This entry seeks a crystal with a Debye temperature of 310 K, within 20 K, among 15 crystals that contain yttrium. Each candidate is calculated in turn with PET-MAD-S 1.6, using UPET 0.3.1. The following table gives, for each candidate, the mean nearest-neighbour distance as found in earlier calculations.

```
candidate    structure  mean nearest-neighbour distance (Å)
YSc3InN5            Cm                                 2.23
YPt2       cubic Laves                                 2.86
YHfRu2          P4/mmm                                 2.84
Y2Sc3N5         I4/mmm                                 2.26
YSc4AlN6          C2/m                                 2.20
YH2           fluorite                                 2.26
Y3ScP4           Pm-3m                                 2.80
YAg               Cmcm                                 3.03
Y4Zn2CuIr         R-3m                                 2.99
Y2InN3            Immm                                 2.39
LiYS2             R-3m                                 2.73
YScGaN3           P3m1                                 2.25
Y2ScInN4          C2/m                                 2.33
Y4AlN5            R-3m                                 2.36
YSc2As3         P4/mmm                                 2.76
```

For crystals that contain yttrium, earlier calculations indicate that the Debye temperature is mostly lower where the mean nearest-neighbour distance is larger. The selection of candidates follows this trend.

For LiYS2, the first candidate, the Debye temperature comes out at 379 K. The value lies above the target, so YHfRu2, whose mean nearest-neighbour distance of 2.84 Å is larger, is calculated next, giving 300 K. That result is within the tolerance, and this crystal is therefore the one sought.